The in-plane stress of GaCuO2 (P3m1) is to be brought to 0.875 GPa, within 0.100 GPa, by choosing the biaxial strain in the (0001) plane. The calculations use VASP 6.6.1 with PBE+D3(BJ). Calculations can be done at -1, -0.5, +0.5 and +1 % and at no other setting.

A first calculation at -1 % yields -1.423 GPa.

It is known that more stretching needs more tensile stress. With the current value too low, the search continues at +0.5 %, which yields 0.870 GPa. The result lies close enough to 0.875 GPa, so the search stops after two runs.